Gap between filled and empty levels across sulfur-doped crystals: a targeted search

Among 11 sulfur-doped crystals, one is sought whose gap between filled and empty levels lies within 0.090 eV of 1.245 eV. Each candidate is calculated in turn with r2SCAN in the unnamed code.

The table below lists the change in volume per atom of each candidate, taken from earlier calculations.

```
candidate,crystal structure,defect,change in volume (%)
Ga3SbAs2,P3m1,"S-doped, cell of 24 atoms",-1.56
InCuTe2,I-42d,"S-doped, cell of 32 atoms",-2.10
Ca2PtO4,Pbam,"S-doped, cell of 28 atoms",4.29
Ni2SiO4,spinel,"S-doped, cell of 28 atoms",4.67
AuO,P2_1/c,"S-doped, cell of 32 atoms",2.33
B3P2N,Cmc2_1,"S-doped, cell of 48 atoms",2.45
Sr3MoO6,P2_1/c,"S-doped, cell of 40 atoms",2.12
Pb2BrClF2,P4mm,"S-doped, cell of 24 atoms",0.57
ZnSnAs2,I-42d,"S-doped, cell of 32 atoms",0.26
SrSiO3,cubic perovskite,"S-doped, cell of 40 atoms",8.77
Zn2Si2As3P,C2,"S-doped, cell of 32 atoms",0.34
```

For sulfur-doped crystals, previous results show that the gap between filled and empty levels is mostly larger where the change in volume per atom is larger. The next candidate is chosen with this in mind.

Candidate 1: S-doped Zn2Si2As3P. Result: 0.000 eV.

Since the value lies below the target, S-doped Ca2PtO4 is chosen for its larger change in volume per atom of 4.29 %. Its result is 1.201 eV.

This crystal is therefore the one sought, and no further candidates are examined.